# Log: electron affinity of BiSbTeSe2 (single layer) as a function of biaxial strain in its plane

I am searching for the biaxial strain in its plane that brings the electron affinity of BiSbTeSe2 (single layer) to 4.96 eV, within 0.02 eV. Each run is an LDA calculation in CP2K 2026.2. I can only run the calculations at 0, +0.75, +1.5 and +2.25 %.

The first run, at 0 %, gives 4.84 eV. My starting point was already at the end of the range, and the result there was too low. That leaves only one direction to go, so the next run was +0.75 %, which gave 4.95 eV. This is within tolerance, so the search ends after two runs.